Finding a crystal with a wanted volume per atom among crystals that contain tantalum

There are 13 crystals that contain tantalum to choose from, and the one wanted has a volume per atom of 23.11 Å³, to within 0.20 Å³. Its volume per atom is found by calculations with PBE in GPAW, done for one candidate after another. Before the search starts, the mean atomic mass of each candidate is known. The values are given below.

| candidate | structure | mean atomic mass (u) |
|---|---|---|
| Ta3NbBi4 | C2 | 184.0 |
| HfTaSiGe | Pmmm | 115.0 |
| TaAl2Ni | Heusler | 73.4 |
| Ta3WN2 | Imm2 | 125.8 |
| TaNbC2 | P-3m1 | 74.5 |
| Ta2VSi6 | C222 | 64.6 |
| TaW2Mo3C6 | P3m1 | 75.7 |
| HfTaVC2 | R3m | 86.9 |
| TaWSi4 | C2/m | 79.5 |
| TaCoW | P3m1 | 141.2 |
| TaNb5C5 | Cm | 64.1 |
| NaTaO3 | Pnma | 50.4 |
| TaWSi4 | P4/mmm | 79.5 |

The choice of candidates was guided by a trend seen in earlier results for crystals that contain tantalum: those with a higher mean atomic mass mostly have a larger volume per atom.

The first calculation is for TaNbC2 and gives 11.82 Å³.

This is too low, so the next candidate has a higher mean atomic mass: TaCoW, with 141.2 u. It gives 15.32 Å³.

Since the result is below the target, a crystal with a higher mean atomic mass is chosen next. This is Ta3NbBi4, whose mean atomic mass is 184.0 u, and it gives 23.19 Å³.

This matches the target of 23.11 Å³ within the tolerance, so the search among the crystals ends here.